**Finding the share of Zn replaced by Cd that gives Mg3Zn2O5 (R-3m) a target density**

We look for the share of Zn replaced by Cd at which Mg3Zn2O5 (R-3m) has a density of 5.56 g/cm³, within 0.04 g/cm³, and run PBE calculations in SIESTA 5.4.2 to find it. For this question, the data set offers runs at 0, 25, 50, 75 and 100 % and nowhere else.

A first run at 50 % returns 5.17 g/cm³. Too low, but one run leaves the direction unknown. We therefore run at 25 %, which yields 4.98 g/cm³. Since the result moves away from the target, the next run goes to 75 %, on the other side. It gives 5.38 g/cm³. From a linear estimate through the last two points, the target lies near 98 %. We take 100 %, the nearest setting, and get 5.56 g/cm³. This value falls within the tolerance of the target, so the search ends here after four runs.

All runs mentioned above appear in the table below, from first to last.

```
share replaced (%)  density (g/cm³)
50                             5.17
25                             4.98
75                             5.38
100                            5.56
```